### Which of the crystals of space group P3m1 has the wanted elastic constant C12

The aim is to find, among 10 crystals of space group P3m1, one with an elastic constant C12 of 43 GPa, within 1 GPa. Candidates are calculated one by one with SevenNet-l3i5+D3(BJ) in SevenNet 0.13.0. Earlier calculations give the mean nearest-neighbour distance of each candidate:

| candidate | mean nearest-neighbour distance (Å) |
|---|---|
| AlIn2Sb3 | 2.74 |
| Ga3InTe4 | 2.62 |
| Ga4TeSe3 | 2.49 |
| GaAlAs2 | 2.45 |
| Ga3InS4 | 2.39 |
| Al4Te2SeS | 2.52 |
| Zn2PCl | 2.35 |
| CdPb2I6 | 3.16 |
| ZnCd3Te2Se2 | 2.66 |
| Ga3InSe4 | 2.51 |

In earlier results for crystals of space group P3m1, mean nearest-neighbour distance and elastic constant C12 mostly move in opposite directions. A candidate with a larger mean nearest-neighbour distance is therefore expected to have a lower elastic constant C12. Ga3InSe4 comes first. Its elastic constant C12 is 34 GPa. That is too low, so the next candidate has a smaller mean nearest-neighbour distance: Zn2PCl, at 2.35 Å. It gives 45 GPa. The last two results, joined by a straight line, reach the target at a mean nearest-neighbour distance of about 2.38 Å. Of those left, Ga3InS4 (2.39 Å) is closest. It gives 40 GPa. The search stops here. Judging by the results and the rule that guided the search, a crystal with 43 GPa should have a mean nearest-neighbour distance from 2.35 Å to 2.39 Å. No candidate still untried has a mean nearest-neighbour distance in that window. The closest was Zn2PCl, with 45 GPa.